# Worked example: tuning the density of SrTiO3 (Amm2) through the strain along [001] under uniaxial stress

The task in this exercise is to find the strain along [001] under uniaxial stress that brings the density of SrTiO3 (Amm2) to 5.183 g/cm³, to within 0.010 g/cm³, using PET-MAD-S 1.6 as implemented in UPET. Calculations are available only at the following settings: -3, -1.5, 0, +1.5 and +3 %.

At 0 %, the first result is 5.104 g/cm³. Physics tells us that stretching a crystal usually lowers its density. With the current value too low, the search moves to -3 %, which gives 5.187 g/cm³.

That value lies close enough to the target of 5.183 g/cm³, and the search stops after two runs. Between the runs, an interpolation puts exactly 5.183 g/cm³ at roughly -2.86 %.